Target: lattice parameter a of 3.74 Å for FeNiAuPt (Pmmm), within 0.01 Å. Setting to vary: pressure. Calculations with PET-OMat-S in UPET 0.3.1. We can compute at 0, 2, 4 and 8 GPa and at no other settings.

Started at 2 GPa. Result: 3.72 Å.

Value too low at this point. Pressure usually shortens the lattice parameters, so we try 0 GPa next. The run gives 3.74 Å.

The result is within the tolerance. The search is finished after two runs.